At which share of S replaced by Te does the density of S (P3_121) come to 2.215 g/cm³, within 0.200 g/cm³? We answer this with calculations using PBE+D3(BJ) in GPAW 26.7.0. The setup permits runs at 0, 33.3, 66.7 and 100 %. No intermediate or further settings enter the calculation.

The first run, at 100 %, gives 6.686 g/cm³. The first run uses the outermost setting and returns a value that is too high, so every remaining candidate lies on one side of it. The next run uses 66.7 % and gives 5.828 g/cm³.

The direction is right and the step too small. We run next at 33.3 %, which yields 4.368 g/cm³. We keep the direction and extend it to 0 %. The result is 2.267 g/cm³. This lies within the tolerance, and the search ends after four runs.